PBEsol calculations in GPAW, one candidate at a time, are used to find which of 10 crystals of three elements reaches a density of 6.16 g/cm³ within 0.20 g/cm³. For guidance, the mean atomic mass of each candidate is listed:

```
candidate  structure  mean atomic mass (u)
NaPO2           Imm2                    21
MnCd2S3         Imm2                    63
NaZnGa8         C2/m                    65
Be3AsP          Pmm2                    27
Zn2Al5Cu3         Cm                    46
AlInTe3          R-3                   105
Al9Ni2Pt      P4/mmm                    46
Ni2NCl         P-4m2                    42
BaAg2Pb         R-3m                   140
InCu2Au        P-3m1                   110
```

Among crystals of three elements, a higher mean atomic mass has mostly gone with a higher density in earlier results, and this guides the search.

1. The first candidate, NaPO2, gives 2.31 g/cm³.
2. Since the value lies below the target, we turn to NaZnGa8, whose mean atomic mass is higher at 65 u. It gives 5.51 g/cm³.
3. The result falls short of the target. Next is AlInTe3, with a higher mean atomic mass of 105 u, which yields 6.02 g/cm³.

This crystal fulfils the requirement, and the search is complete after three runs.